# Finding the biaxial strain in the (11-20) plane at which Cd2Hg2SeS3 (P3m1) reaches a target density

We sought the biaxial strain in the (11-20) plane at which the density of Cd2Hg2SeS3 (P3m1) reaches 6.51 g/cm³, within 0.01 g/cm³, using Stillinger-Weber calculations in LAMMPS. Within this study, runs can be made at -1.5, -1, -0.5 and 0 % and at no other setting.

The first run, at 0 %, gives 6.47 g/cm³.

At this stage the result was too low. It is known that stretching a crystal usually lowers its density, so −0.5 % was chosen next, giving 6.51 g/cm³. No further settings were tried, as this value falls within the tolerance. The search thus required two runs.